How the volume per atom of PtS2 (CdI2 type) responds to biaxial strain in the (10-10) plane

At which biaxial strain in the (10-10) plane does PtS2 (CdI2 type) have a volume per atom of 19.12 Å³, to within 0.04 Å³? We address this with rVV10 calculations in VASP. The set of possible settings was limited to 0, +1, +2 and +3 %.

We begin at +2 %. The result is 19.69 Å³.

The result so far is too high. It is known that stretching a crystal usually gives it more volume. The next run therefore uses +1 %. It gives 19.40 Å³.

By a linear estimate, the target lies at roughly 0.0 %. The run is made at 0 %, the nearest available setting. It returns 19.12 Å³.

The result falls within the tolerance. In total, the search took three runs.